At what biaxial strain in the (0001) plane does NbN (NiAs type) get a c-axis product of resistivity and mean free path of 14.488 ×10⁻¹⁶ Ω m², within 0.200 ×10⁻¹⁶ Ω m²? Calculations with PBEsol in the unnamed plane-wave code answer that. Runs were only possible at -2, -1, 0, +1 and +2 %, so the answer is limited to those points.

A first run at 0 % yields 16.079 ×10⁻¹⁶ Ω m². To see which way to go from a value that is too high, a second run at +2 % is needed. It gives 14.350 ×10⁻¹⁶ Ω m². That is within tolerance of the target, so the search stops here. To hit 14.488 ×10⁻¹⁶ Ω m² exactly, interpolation between runs suggests about +1.84 %.